Calculations with CP2K 2026.2 at the PBE+D3(BJ) level are applied to 11 point defects in crystals that contain gallium, one at a time, to find a crystal whose maximum gap near the Fermi level is 0.45 eV within 0.05 eV. Earlier calculations provide the change in volume per atom for every candidate, as summarised below.

```
candidate    crystal structure                                             defect  change in volume (%)
K3GaO3                    C2/m                         Rb-doped, cell of 28 atoms                   1.2
GaAlAs2                  P-4m2                         Sn-doped, cell of 32 atoms                   2.4
AlGaInP3                  P3m1                         Cd-doped, cell of 36 atoms                   0.9
Al3GaIn2N6                P31m                         Si-doped, cell of 36 atoms                   0.2
GaIn2AsP2                 P3m1                         Zn-doped, cell of 24 atoms                  -0.4
GaInTeSe                   R3m                                           11.1% Si                  -0.5
MgGa4CdO8                F-43m                                             25% Sn                   7.9
AlGaInSb3                 Imm2                                           6.67% Ge                  -1.6
Ga2In3As2P3                 Cm                          S-doped, cell of 30 atoms                   1.4
Al2GaSb3                  P3m1                         Sn-doped, cell of 24 atoms                   0.2
GaP                      I-4m2  6.25% Zn, +1.5% biaxial strain in the (001) plane                  -0.3
```

For point defects in crystals that contain gallium, earlier results show that the change in volume per atom and the maximum gap near the Fermi level mostly rise together, with a larger change in volume per atom usually coinciding with a larger maximum gap near the Fermi level, and the search made use of this. Calculated first, Si-doped Al3GaIn2N6 has a maximum gap near the Fermi level of 1.34 eV. Too high a result leads next to AlGaInSb3 with 6.67% Ge, whose change in volume per atom of -1.6 % is smaller, and the calculation gives 0.20 eV. The linear estimate points to a change in volume per atom of about -1.2 %, and among the crystals still available GaInTeSe with 11.1% Si, at -0.5 %, lies closest. It gives 0.29 eV. Because the last value is too low, GaP with 6.25% Zn is chosen next for its larger change in volume per atom of -0.3 %, yielding 1.36 eV. Because the last value is too high, Zn-doped GaIn2AsP2 is chosen next for its smaller change in volume per atom of -0.4 %, yielding 0.42 eV. This value matches the target of 0.45 eV within the tolerance, so this crystal is the one sought.